Calculations with PBEsol in Quantum ESPRESSO are used to identify which of 16 crystals of three elements has an effective hole mass of 1.406 mₑ, to within 0.100 mₑ. They are done one candidate at a time.

The following table gives the minimum direct gap of the candidates, as obtained in earlier calculations.

```
candidate	structure	minimum direct gap (eV)
Al3B4N7	R3m	3.84
Ca2BeF6	Immm	6.02
RbAgCl2	P-3m1	2.50
Al2InSb3	Imm2	0.77
Ca3SbN	Pm-3m	0.33
B5As2P3	R3m	2.56
AlGa3P4	Amm2	1.50
K2MgI4	I4/mmm	2.91
K3BrO	Pm-3m	0.93
MgNb2O6	P2_12_12	3.01
GeSn3O8	Cmmm	0.84
AlIn4P5	I-4m2	0.95
CaMg2Sb2	P-3m1	1.38
TlBiBr4	Cmmm	1.19
KTlCl2	P-3m1	3.54
CsSb2Se4	P-1	1.20
```

Earlier results for crystals of three elements show that those with a larger minimum direct gap mostly have a larger effective hole mass. This guides the choice of the next candidate.

1. Starting with Ca3SbN, the effective hole mass is found to be 0.142 mₑ.
2. Too low. We move to a larger minimum direct gap and take RbAgCl2, whose minimum direct gap is 2.50 eV. The result is 1.410 mₑ.

With this value the target of 1.406 mₑ is met within the tolerance, and this crystal is taken as the one sought.